For ZnNiPCl (I-4m2), the pressure giving a density of 4.930 g/cm³ (within 0.020 g/cm³) is determined by a series of PET-OMAD-S runs in UPET 0.3.1. No settings other than 0, 1.5, 3 and 6 GPa were considered in the runs.

At 0 GPa, the first run yields 4.903 g/cm³.

It is known that pressure raises the density. As the current value is too low, 1.5 GPa is run next and gives 4.979 g/cm³. Neither 0 GPa nor 1.5 GPa, adjacent among the available settings, gives a result within the tolerance, although the target of 4.930 g/cm³ lies between them. The closest result, 4.903 g/cm³, is obtained for 0 GPa. The target would be reached at about 0.5 GPa on a linear estimate.